Using the unnamed code with PBE, we search for the uniaxial strain along z that brings the energy above the undeformed crystal of SrTiO3 (cubic perovskite) to 4.1 meV/atom within 0.6 meV/atom. The accessible settings are restricted to -3, -2.4, -1.8, -1.2 and −0.6 %.

Starting at −1.2 % gives 1.8 meV/atom. With the value too low, the next step follows from physics: the energy rises as the crystal is deformed further. Hence −2.4 %, giving 7.5 meV/atom. The target falls between −2.4 % and −1.2 %. The intermediate setting −1.8 % gives 4.1 meV/atom. This is within tolerance, and the search ends.